The task is to find the biaxial strain in the (001) plane at which CaSe (rock salt) has a density of 3.83 g/cm³, within 0.01 g/cm³, using PET-MAD-S 1.6 in UPET 0.3.1. The choice is limited to -3, -2, -1 and 0 %, since runs are possible only there.

The first result, at 0 %, is 3.77 g/cm³.

The value so far is too low. Since stretching a crystal usually lowers its density, the next setting is -2 %, which gives 3.89 g/cm³.

A linear estimate from the last two runs puts the target near -1.0 %. The closest available setting is -1 %, which gives 3.83 g/cm³.

The result is within the tolerance, and no further run is needed.